Which of 12 crystals of four elements has an effective electron mass of 0.231 mₑ, within a tolerance of 0.020 mₑ? To answer this, the effective electron mass of individual candidates is calculated in turn with LDA in VASP 6.6.1.

For each candidate, the band gap has been determined in previous calculations, as summarised in the table below.

| candidate | structure | band gap (eV) |
|---|---|---|
| Zr2SiGeO8 | C2/m | 1.3 |
| CsHgSbS3 | Cmc2_1 | 1.2 |
| Mg2ZnHg3Te6 | Cm | 0.4 |
| Mg3ZnTeSe3 | P1 | 1.7 |
| Ba2ZrSnO6 | P4/mmm | 3.5 |
| Cd6Te3SeS2 | Cm | 0.4 |
| Sr2HfTiO6 | P4/m | 2.4 |
| In2Au2Se3S | C2 | 0.7 |
| Li5AlTeN2 | P4/mmm | 0.5 |
| Ba2ZrSi2O8 | P4bm | 4.3 |
| Mg2HfPbO6 | Amm2 | 1.0 |
| CsRb2TaO8 | I-42m | 3.4 |

For crystals of four elements, previous results suggest that the band gap and the effective electron mass tend to rise together: those with a larger band gap mostly have a larger effective electron mass. This serves as a guide in the present search.

For Mg2HfPbO6, the first crystal considered, the effective electron mass comes out as 0.414 mₑ. To lower the result, a candidate with a smaller band gap is selected, namely Mg2ZnHg3Te6 (0.4 eV). It yields 0.040 mₑ. Drawing a straight line through the two most recent results, the target corresponds to a band gap of roughly 0.7 eV. Among the candidates left, In2Au2Se3S, with 0.7 eV, lies closest, and its calculation gives 0.281 mₑ. The straight line defined by the last two results reaches the target at a band gap of approximately 0.6 eV. The next calculation is therefore made for Li5AlTeN2, whose band gap of 0.5 eV is closest, and gives 0.243 mₑ. This crystal is therefore the one that was sought, and the search ends after four runs.